One candidate at a time, optB88-vdW calculations in SIESTA are used to find which of 10 crystals that contain lithium reaches a band gap of 1.1 eV, to within 0.1 eV.

From earlier calculations, the volume per atom is available for every candidate. These values are tabulated below.

| candidate | volume per atom (Å³) |
|---|---|
| Li8S3O (Pm-3m) | 13.887 |
| LiMgAuSn (F-43m) | 18.952 |
| LiMgPtSn (F-43m) | 17.345 |
| Li2NbBiO6 (R3) | 12.242 |
| LiZn (Fd-3m) | 14.206 |
| LiScAl6 (Fm-3m) | 17.296 |
| NaLiSi4N6 (Cm) | 10.476 |
| Li8SO3 (Pm-3m) | 10.257 |
| Na2LiBi3S6 (C2/m) | 23.751 |
| LiInH2F2 (R3m) | 11.448 |

For crystals that contain lithium, a larger volume per atom has mostly been found together with a smaller band gap in earlier results. The next candidate was selected on this basis.

LiMgAuSn is calculated first: 0.0 eV. This is too low, so a crystal with a smaller volume per atom is taken next: LiScAl6, with 17.296 Å³. It gives 0.0 eV. Too low. Next is LiZn, whose volume per atom is smaller (14.206 Å³). Result: 0.0 eV. Below target, hence a candidate with a smaller volume per atom: LiInH2F2 (volume per atom 11.448 Å³) gives 2.1 eV. By the linear estimate, the volume per atom should be about 12.761 Å³. Nearest among the remaining crystals: Li2NbBiO6, 12.242 Å³, giving 1.1 eV. The crystal sought is therefore this one. No further candidates were examined.